Search among 9 films with (100) faces for one with an ionisation energy of 5.07 eV, with a tolerance of 0.08 eV. The ionisation energy of each candidate is calculated in turn, with PBEsol in GPAW. Before these calculations, all crystal structures had been relaxed with PBE. Known band gaps of the candidates, taken from earlier calculations:

```json
[
  {"candidate": "Y2Si3N4O3(100)", "crystal structure": "P-42_1m", "film": "11.5 Å", "band gap (eV)": 1.65},
  {"candidate": "Al4GaP5(100)", "crystal structure": "I-4", "film": "4.4 Å", "band gap (eV)": 0.73},
  {"candidate": "ZrTiO4(100)", "crystal structure": "I-4m2", "film": "3.9 Å", "band gap (eV)": 3.43},
  {"candidate": "ZrHfO4(100)", "crystal structure": "I-4m2", "film": "6.0 Å", "band gap (eV)": 3.56},
  {"candidate": "GaIn2As3(100)", "crystal structure": "Imm2", "film": "8.5 Å", "band gap (eV)": 0.93},
  {"candidate": "Ga3SbAsP(100)", "crystal structure": "Imm2", "film": "8.2 Å", "band gap (eV)": 0.67},
  {"candidate": "TiSnPb2O6(100)", "crystal structure": "I4/m", "film": "8.5 Å", "band gap (eV)": 1.62},
  {"candidate": "In3SbAsP(100)", "crystal structure": "Imm2", "film": "11.1 Å", "band gap (eV)": 0.45},
  {"candidate": "Si2GeC(100)", "crystal structure": "Pmn2_1", "film": "8.4 Å", "band gap (eV)": 0.32}
]
```

Among films with (100) faces, a larger band gap has mostly gone with a higher ionisation energy in earlier results, so the choice is made with that in mind.

A first calculation on In3SbAsP(100) returns 4.60 eV. Too low. Next is GaIn2As3(100), which has a larger band gap (0.93 eV), giving 4.88 eV. A linear estimate from the last two results places the target near a band gap of 1.26 eV. The closest remaining candidate is TiSnPb2O6(100) (1.62 eV), which gives 5.85 eV. Ending the search at this point. The runs made so far, read together with the search rule, place the band gap of the wanted crystal between 0.93 eV and 1.62 eV. No candidate left untried has a band gap in that interval. The nearest we came was GaIn2As3(100)'s value of 4.88 eV.